Among 9 sheets that contain tellurium, we looked for one with an electron affinity of 4.178 eV, allowing 0.030 eV, and evaluated the candidates one by one with LDA in CP2K 2026.2.

From earlier calculations, the candidates have the following values of band gap.

| candidate | form | band gap (eV) |
|---|---|---|
| Sb2Te3 | 3 layers | 0.26 |
| BiSb3Te4Se2 | single layer | 0.67 |
| InSbTe2Se | single layer | 0.48 |
| Mo2Te3Se | 2 layers | 0.75 |
| In12TeSe10S | single layer | 1.65 |
| Al2TeSe | 2 layers | 1.41 |
| As2Te2S | 3 layers | 0.74 |
| InTe | turned 180°, Te over Te | 1.23 |
| GaGeTe | 2 layers | 0.66 |

Earlier results for sheets that contain tellurium show that those with a larger band gap mostly have a smaller electron affinity, which guides the choice among these candidates.

A first calculation for Al2TeSe yields an electron affinity of 3.991 eV. Since the result is too low, we chose InTe, whose band gap is smaller at 1.23 eV, and obtained 4.106 eV. As this falls short of the target, we moved to As2Te2S, a crystal with a smaller band gap (0.74 eV), which gives 4.181 eV. With this the target of 4.178 eV is met within the tolerance, and this crystal is the answer.